Adjusting strain along [110] under uniaxial stress to reach a chosen band gap in SiC (zinc blende)

The band gap of SiC (zinc blende) should come to 1.479 eV (tolerance 0.020 eV). The strain along [110] under uniaxial stress is varied, and each setting is calculated with r2SCAN in VASP. We can set up runs at 0, +1.2, +2.4 and +3.6 % and at no other setting.

Beginning with 0 %, the value comes out at 1.724 eV.

Too high on the first run, which already used an extreme setting. The remaining choices all lie on one side. Trying +1.2 %: 1.610 eV.

Drawing a straight line through the two latest results points to roughly +2.6 %. At +2.4 %, the nearest setting, the value is 1.489 eV.

Close enough to 1.479 eV. Stopped after three runs.

Each run from the steps above appears here in sequence.

| strain (%) | band gap (eV) |
|---|---|
| 0 | 1.724 |
| 1.2 | 1.610 |
| 2.4 | 1.489 |